At what strain along [11-20] under uniaxial stress does the minimum direct gap of Y3AlO6 (R3) come to 4.713 eV, within 0.009 eV? The runs below, done with PBEsol in CP2K 2026.2, answer this. I should say that runs are possible at -3.6, -2.4, -1.2 and 0 % and at nothing in between.

The first run was at 0 %, with a result of 4.579 eV. The first run was at one end of the available settings, and its result came out too low. That leaves only the settings on one side, so the next run used -1.2 %, which gives 4.655 eV. A linear estimate from the last two runs gives about -2.1 %. The next run was therefore at -2.4 %, the nearest available setting, with a result of 4.719 eV. This result is close enough to 4.713 eV, so no further runs are needed. The search took three runs in total.